Runs with rev-vdW-DF2 in Quantum ESPRESSO 7.5 determine at which number of layers the electron affinity of BN (Fmm2) comes to 1.77 eV, within 0.02 eV. Results can be obtained for 1, 2, 3 and 4 layers, but not for intermediate or other settings.

Starting at 2 layers, the result is 1.83 eV. Since the value is too high and one point gives no direction, 1 layer is tried next, giving 1.78 eV. This lies within the tolerance, and the search is complete.